**Screening crystals that contain oxygen for a target mean nearest-neighbour distance**

Which of these 16 crystals that contain oxygen has a mean nearest-neighbour distance of 2.15 Å, within 0.02 Å? I calculated the mean nearest-neighbour distance one candidate at a time with PET-OMAD-S+D3(BJ) in UPET. For reference, the mean atomic mass of each candidate, known beforehand:

```
candidate,structure,mean atomic mass (u)
Na2CaV4O12,P4/nbm,25
Ta2O5,I4/mmm,63
Si2GePbO8,Pm,39
YScAl2O6,P2_1/c,28
SrTiO3,R-3,37
Si3GeO8,P312,24
Ba2ZrTiO6,Fm-3m,51
Li2AlGaO4,C2/m,22
SrNiO3,P6_3mc,39
CO2,Ima2,15
Mg6ZnO7,R-3m,23
CuScO2,R-3m,35
Si3GeO8,Immm,24
Li8SiO6,P6_3cm,12
Ba2CdWO6,Fm-3m,67
SrCaTiSnO6,Pmmm,39
```

The choice leans on earlier results for crystals that contain oxygen, where a higher mean atomic mass has mostly meant a larger mean nearest-neighbour distance.

Candidate 1 is SrCaTiSnO6, with a mean nearest-neighbour distance of 2.10 Å. Too low. Going to a higher mean atomic mass, I picked Ta2O5 (63 u), which gives 1.90 Å. Against the rule of thumb, Ta2O5 moved away from the target. Mean atomic mass is a guide, not the whole story. With the result below the target, the next choice is Ba2CdWO6, which has a higher mean atomic mass of 67 u. Its result is 2.15 Å. That matches the target of 2.15 Å, and the search is done after three runs.